This page tracks a search: what biaxial strain in the (110) plane brings the in-plane stress of AlSb (zinc blende) to 1.563 GPa, to within 0.200 GPa? The calculations use PBEsol in VASP. Only -1.5, -0.75, +0.75 and +1.5 % are available as settings for the runs.

The first run, at +0.75 %, gives 0.803 GPa. So far the result is too low. We know that more stretching needs more tensile stress, so the next run uses +1.5 % and gives 1.587 GPa. This lies within the tolerance, so the search stops here after two runs.